**Search over biaxial strain in the (0001) plane for a target volume per atom of Al3NiAg (P3m1)**

The biaxial strain in the (0001) plane is sought at which the volume per atom of Al3NiAg (P3m1) comes to 16.202 Å³, to within 0.050 Å³. Runs use PBE with the unnamed plane-wave code. The entries for this crystal cover 0, +1.2, +2.4 and +3.6 % and no other settings.

A first calculation at 0 % yields 15.883 Å³. So far the value is too low. It is known that stretching a crystal usually gives it more volume. Accordingly +2.4 % is tried next and yields 16.496 Å³. The last two results, joined by a straight line, point to about +1.2 %. At +1.2 %, the nearest setting, the result is 16.182 Å³. This satisfies the tolerance. No more settings are tried.